The question here is which biaxial strain in the (001) plane gives BAs (zinc blende) a density of 5.305 g/cm³, within 0.020 g/cm³. We calculate the density with LDA, using CP2K. The calculations are possible at -1.5, 0, +1.5 and +3 % and at no other setting.

We start at +3 % and obtain 5.147 g/cm³. So far the result is too low. We know that stretching a crystal usually lowers its density. This points to +1.5 %, which yields 5.261 g/cm³. The direction is right but the step is too small. At -1.5 %, further along, the result is 5.504 g/cm³. With the target enclosed by the runs at -1.5 % and +1.5 %, we move to 0 % between them and find 5.380 g/cm³. The target of 5.305 g/cm³ lies between the results for 0 % and +1.5 %, two neighbouring settings, but neither result falls within the tolerance. The closest is +1.5 %, with 5.261 g/cm³. A straight line between the two results reaches the target at about +0.9 %.

The following table summarises each run of this search in the order it takes place.

```json
[
  {"strain (%)": 3, "density (g/cm³)": 5.147},
  {"strain (%)": 1.5, "density (g/cm³)": 5.261},
  {"strain (%)": -1.5, "density (g/cm³)": 5.504},
  {"strain (%)": 0, "density (g/cm³)": 5.380}
]
```